We want the strain along [0001] under uniaxial stress that brings the mean nearest-neighbour distance of GaInP2 (P3m1) to 2.4046 Å, with a tolerance of 0.0010 Å. To find it, we run calculations with PBEsol in VASP at several settings. Keep in mind that results can be obtained for -1, 0, +1 and +2 % only, so those are the settings we can check.

The first run, at +1 %, gives 2.4125 Å. The value so far is too high. Since stretching a crystal usually moves its atoms apart, the next setting should be 0 %. It gives 2.4052 Å. That is close enough. The setting 0 % gives 2.4052 Å, and the target of 2.4046 Å is met after two runs.